### Minimum optical phonon frequency across crystals of three elements: a search for a target value

The target is a minimum optical phonon frequency of 79.47 cm⁻¹, with a tolerance of 2.00 cm⁻¹. We compute candidates from 12 crystals of three elements one after the other, using PBEsol+D3 in SIESTA. The table below lists the volume per atom of each candidate from earlier calculations.

<table>
<tr><th>candidate</th><th>volume per atom (Å³)</th></tr>
<tr><td>MgSn3O4 (I4mm)</td><td>16.65</td></tr>
<tr><td>In2TeSe (P6_3mc)</td><td>31.72</td></tr>
<tr><td>MgZnCl4 (P2/m)</td><td>20.78</td></tr>
<tr><td>Mg2TeSe (Pmn2_1)</td><td>29.19</td></tr>
<tr><td>AgAuS (Cmcm)</td><td>18.31</td></tr>
<tr><td>MgCdCl4 (P2/m)</td><td>22.69</td></tr>
<tr><td>In2AsN (P-4m2)</td><td>21.25</td></tr>
<tr><td>CdZnS2 (R3m)</td><td>21.59</td></tr>
<tr><td>Al2TeSe (R3m)</td><td>27.44</td></tr>
<tr><td>Cd2TeSe (Pmn2_1)</td><td>30.30</td></tr>
<tr><td>Zn3Te2Se (P3m1)</td><td>26.10</td></tr>
<tr><td>GaInAs2 (R3m)</td><td>25.49</td></tr>
</table>

Among crystals of three elements, a larger volume per atom has mostly gone together with a lower minimum optical phonon frequency in earlier results, and the search makes use of this.

The search opens with Al2TeSe. Its minimum optical phonon frequency is 54.47 cm⁻¹. This is too low, so we take a crystal with a smaller volume per atom next: MgCdCl4, whose volume per atom is 22.69 Å³. It gives 65.57 cm⁻¹. A straight line through the two latest results points to a volume per atom near 16.74 Å³. Of the candidates left, MgSn3O4 (16.65 Å³) fits best. It gives 80.19 cm⁻¹. This crystal is the one the search looks for, and the search ends after three runs.